**A screen of crystals that contain caesium by electronic permittivity**

To find a crystal with an electronic permittivity of 4.336, within 0.080, candidates from a set of 14 crystals that contain caesium are calculated one by one. The calculations use r2SCAN in the unnamed plane-wave code.

Listed below is the minimum direct gap for each candidate, known from calculations carried out earlier.

| candidate | structure | minimum direct gap (eV) |
|---|---|---|
| Cs3NbO8 | I-42m | 3.540 |
| CsPbBr3 | Pnma | 3.394 |
| CsPH2O4 | P2_1 | 6.059 |
| CsF | rock salt | 6.226 |
| CsMgBr3 | P6_3/mmc | 4.939 |
| Cs3AlF6 | Fm-3m | 7.394 |
| Cs2ZrI6 | Fm-3m | 2.123 |
| ThCs2F6 | P-62m | 7.114 |
| CsPH2O4 | P2_1/m | 6.089 |
| CsInS2 | I4/mcm | 2.657 |
| Cs2Pb2O3 | R-3m | 1.636 |
| Cs4TiGeCl12 | R-3m | 2.575 |
| Cs2BrF | R-3m | 4.974 |
| Cs2O | R-3m | 1.872 |

Among crystals that contain caesium, earlier results suggest that the electronic permittivity mostly falls as the minimum direct gap rises. The search uses this to choose the next candidate. For the first candidate, Cs4TiGeCl12, the calculation gives 2.880. To bring the result up, the search picks a crystal with a smaller minimum direct gap: Cs2Pb2O3 (1.636 eV). It gives 4.370. It matches the target of 4.336, so the search ends here.